The search asks which of 9 films that contain tellurium has an ionisation energy of 4.555 eV, within 0.040 eV. The ionisation energy is calculated with r2SCAN in the unnamed code, one candidate at a time. The calculations start from crystal structures that had previously been relaxed with PBE. The table below shows the band gap of every candidate, as known from earlier calculations.

| candidate | crystal structure | film | band gap (eV) |
|---|---|---|---|
| CdHgTeSe(11-20) | P3m1 | 9.1 Å | 1.43 |
| Cd6TeSe2S3(10-10) | P31m | 13.0 Å | 1.67 |
| Pb6Te2SeS3(100) | C2/m | 6.6 Å | 0.24 |
| HgTe(10-10) | P3_221 | 17.8 Å | 1.03 |
| Cd2HgTe2Se(010) | Imm2 | 4.6 Å | 1.79 |
| CdPbTe2(10-10) | R-3m | 6.5 Å | 0.90 |
| Cd3TeS2(11-20) | P-3m1 | 8.0 Å | 0.67 |
| Pb4TeSeS2(11-20) | R3m | 8.8 Å | 1.54 |
| Sn4PbTe4Se(110) | I4mm | 6.4 Å | 0.74 |

The choice of candidates followed a trend seen in earlier results for films that contain tellurium, where a larger band gap mostly comes with a higher ionisation energy.

Calculating Cd2HgTe2Se(010) first yields an ionisation energy of 5.547 eV.

Since the value lies above the target, the search moves to a smaller band gap and takes CdPbTe2(10-10) (0.90 eV), which yields 4.926 eV.

Drawing a straight line through the two most recent results places the target near a band gap of 0.37 eV. The nearest remaining candidate is Pb6Te2SeS3(100) (0.24 eV), which yields 4.572 eV.

That result matches the target of 4.555 eV, so this crystal is the one that was sought.